The question here is at which pressure the maximum zone-centre phonon frequency without LO shift of GaAl3N4 (P-43m) comes within 4 cm⁻¹ of 720 cm⁻¹. I answered it with PBEsol calculations in Quantum ESPRESSO. The answer has to come from runs at 0, 5, 10 and 20 GPa, as I cannot run at any other setting.

At 0 GPa, the first run gives 703 cm⁻¹.

At the extreme setting used first, the result was too low. I therefore turned to the remaining side and ran 5 GPa, which gives 723 cm⁻¹.

I accepted this value, since it lies within the tolerance, and made no further runs.